Finding the thickness of a film with (11-20) faces that gives ZnCdTeSe (R3m) a desired band gap

This section seeks the thickness of a film with (11-20) faces at which ZnCdTeSe (R3m) attains a band gap of 1.45 eV, to within 0.03 eV, using LDA as implemented in VASP. Calculations are available only at 6.3, 8.4, 10.5 and 12.7 Å, so the answer can be given only in terms of these settings.

The first run, at 6.3 Å, gives 1.53 eV.

With the first run at one end of the range producing a value that was too high, only settings lying on one side were left to examine. Of these, 8.4 Å came next, and the result was 1.46 eV.

No further calculation is required, as this result already lies within the tolerance.